AlN (wurtzite): which strain along [1-100] under uniaxial stress gives a mean nearest-neighbour distance of 1.899 Å, to within 0.001 Å? Calculations with PBEsol in GPAW should answer this. The available settings are -1.2, 0, +1.2 and +2.4 %. No runs are possible between or beyond them.

Starting at −1.2 % gives 1.888 Å. 0 % next, because the value is too low and stretching a crystal usually moves its atoms apart. Result: 1.896 Å. The change was in the right direction but too small. Continued to +2.4 %, which gives 1.903 Å. The last two runs, joined by a straight line, meet the target at roughly +1.0 %. Using +1.2 %, the nearest available, gives 1.899 Å. Inside the tolerance, so search finished. Total: four runs.

Each of the runs above appears in the following table, in chronological order.

| strain (%) | mean nearest-neighbour distance (Å) |
|---|---|
| −1.2 | 1.888 |
| 0 | 1.896 |
| 2.4 | 1.903 |
| 1.2 | 1.899 |